### Setting the density of Fe2CoRh (Cmmm) by means of the biaxial strain in the (100) plane

This section determines the biaxial strain in the (100) plane at which Fe2CoRh (Cmmm) has a density of 8.95 g/cm³, to within 0.01 g/cm³, using MACE-MPA-0 calculations in MACE. Only a fixed set of settings could be run, namely 0, +0.5, +1 and +1.5 %.

I began at +1 %, which gave 8.88 g/cm³. It is known that stretching a crystal usually lowers its density. Because the current value was too low, this pointed to 0 % as the next setting, and the run there gave 8.94 g/cm³. With this value inside the tolerance, I ended the search, having made two runs.